I wanted to find the share of N replaced by O at which ZrNbN2 (Pmma) has a lattice parameter b of 3.084 Å (tolerance 0.001 Å), so I ran UPET 0.3.1 with PET-OMat-S at several settings. Of all the settings, only 0, 6.25, 12.5 and 25 % are open to me for runs.

My first run, at 6.25 %, gave 3.080 Å.

The result fell short of the target. I needed a second point to find the direction, so I tried 0 %. That gave 3.084 Å.

This is close enough to 3.084 Å, and the search ended with that run.